### Finding the strain along [11-20] under uniaxial stress that gives Rh (hcp) its desired density

At which strain along [11-20] under uniaxial stress does the density of Rh (hcp) reach 12.341 g/cm³, within 0.007 g/cm³? Calculations with MEAM in LAMMPS are used to answer this question. Calculations are available only at the following settings: 0, +0.8, +1.6 and +2.4 %.

The search begins at 0 %, where the result is 12.444 g/cm³.

It is well established that stretching a crystal usually lowers its density. As the current result was too high, the setting +0.8 % was the sensible next choice, and it returned 12.393 g/cm³.

Drawing a straight line through the last two points places the target near +1.62 %. The run is made at +1.6 %, the nearest possible setting, and returns 12.343 g/cm³.

The value is acceptably close to 12.341 g/cm³, and no further runs are required.